At which biaxial strain in the (001) plane does the strain normal to the plane of GeSn (zinc blende) come to 2.4 %, within 0.3 %? Calculations with WC in GPAW answer this. Only the settings -3, -1.5, +1.5 and +3 % are available for this search.

At -3 %, the first calculation gives 2.9 %.
So far the result is too high, and a crystal that is stretched in a plane usually gets thinner across it. The next run therefore uses -1.5 % and yields 1.4 %.
Between the neighbouring settings -3 % and -1.5 % the result passes 2.4 %, yet neither setting reaches the tolerance. The search reports -3 % as the closest, with 2.9 %, and estimates from a straight line that the target lies at about -2.5 %.